### A worked search: density across crystals that contain carbon

Which of 12 crystals that contain carbon has a density of 2.77 g/cm³, to within 0.20 g/cm³? We calculate the density for one candidate at a time, using rVV10 in the unnamed plane-wave code. The mean atomic mass is already known for all the candidates. It is listed below.

\begin{tabular}{lrr}
\hline
candidate & structure & mean atomic mass (u) \\
\hline
SeC2S2N2 & Pnma & 27.88 \\
Nb2Si3Sn2C3 & P3m1 & 54.35 \\
H2C7O6 & P-1 & 12.14 \\
H16Se2C11 & P-1 & 10.56 \\
H3CCl & P2\_1/c & 10.10 \\
H5SeC9ClO & P-1 & 14.33 \\
TeH4C9N2 & C2/m & 16.73 \\
HSeC2 & C2/c & 26.00 \\
H8C14N & C2/c & 8.27 \\
Hf2Si4C5 & R-3m & 48.12 \\
H2Se6C7 & P-1 & 37.33 \\
C11F7 & C2/m & 14.73 \\
\hline
\end{tabular}

Among crystals that contain carbon, a higher mean atomic mass has mostly gone with a higher density in earlier results, and this helps us decide what to try next.

The first candidate is H5SeC9ClO. Its density comes out as 2.11 g/cm³.

We are below the target, so we go to TeH4C9N2, whose mean atomic mass is higher at 16.73 u. This gives 2.53 g/cm³.

The result is below the target, so the next candidate should have a higher mean atomic mass. We choose HSeC2, with 26.00 u, and get 2.82 g/cm³.

That is close enough to the target of 2.77 g/cm³, so the search ends with this crystal.